Our target is a formation energy of −0.78 eV/atom, within 0.05 eV/atom, among 10 crystals that contain niobium. The formation energy is calculated one crystal at a time with r2SCAN in the unnamed plane-wave code.

We start from known values. Earlier calculations give the following volumes per atom:

| candidate | volume per atom (Å³) |
|---|---|
| NbAl5Rh4 (P4/mmm) | 13.9 |
| Nb4W3 (R-3m) | 17.6 |
| NbAl5Ni2 (I4/mmm) | 13.8 |
| NbMo3N4 (P-6m2) | 10.2 |
| TaNb2W (F-43m) | 17.4 |
| TiNbO4 (Cm) | 12.7 |
| HfTa2Nb2N5 (R3m) | 10.9 |
| TiNbGe4 (F222) | 16.0 |
| Nb4CN3 (Pm-3m) | 10.9 |
| Ta2Nb2CN (P3m1) | 13.7 |

Earlier results for crystals that contain niobium show that those with a larger volume per atom mostly have a higher formation energy. We use this to guide the choice.

The first candidate, HfTa2Nb2N5, comes out at −1.21 eV/atom. Too low, so we move to a larger volume per atom and try Ta2Nb2CN (13.7 Å³), which gives −0.81 eV/atom. This is the crystal we were looking for, found after two runs.